At which strain along [110] under uniaxial stress does the minimum direct gap of SiGe (zinc blende) reach 1.82 eV, within 0.02 eV? This is answered by calculations with r2SCAN in the unnamed code. The possible settings for a run are limited to 0, +0.75, +1.5 and +2.25 %, so the answer has to be found among these values.

Starting at 0 %, the result is 2.15 eV.

The value obtained at the extreme setting used first is too high. This leaves only the settings on one side to be examined, beginning with +1.5 %, for which the calculation gives 1.95 eV.

A straight line through the last two runs reaches the target at about +2.47 %. The nearest available setting is +2.25 %, which gives 1.83 eV.

The deviation from the target is now within the tolerance. The search therefore ends after three runs.

All runs of this procedure are summarised in the following table, in chronological order.

| strain (%) | minimum direct gap (eV) |
|---|---|
| 0 | 2.15 |
| 1.5 | 1.95 |
| 2.25 | 1.83 |